# Finding the biaxial strain in the (11-20) plane that gives GeSn (R-3m) a set mean nearest-neighbour distance

We want the biaxial strain in the (11-20) plane at which the mean nearest-neighbour distance of GeSn (R-3m) reaches 2.570 Å, within 0.004 Å. r2SCAN calculations in VASP 6.6.1 answer this. We restrict the search to the settings we can compute, which are -4.5, -3, -1.5 and 0 %.

At 0 % the calculation gives 2.626 Å. Our current result is too high. Because stretching a crystal usually moves its atoms apart, we choose -1.5 % next. That run gives 2.599 Å. The last two runs give a linear estimate of about -3.1 %. We choose -3 %, the closest setting, and find 2.573 Å. This meets the target of 2.570 Å. The search ends.